**Finding the biaxial strain in the (110) plane that gives AlCu (P4/mmm) the maximum zone-centre phonon frequency without LO shift we want**

The question was at which biaxial strain in the (110) plane the maximum zone-centre phonon frequency without LO shift of AlCu (P4/mmm) reaches 233.2 cm⁻¹, within 2.0 cm⁻¹. I answered it with PBE calculations in the unnamed plane-wave code. The setup allows runs at -2, -1, 0, +1 and +2 %, but not at any other setting.

I started at -1 %, which gave 257.5 cm⁻¹. The value was above the target, so I added a run at +1 % to see the direction. That gave 241.5 cm⁻¹.

The last two runs, joined by a straight line, point to roughly +2.0 %. I used +2 %, the closest available, and it gave 234.5 cm⁻¹. This lands close enough to the target of 233.2 cm⁻¹, and the search ended after three runs.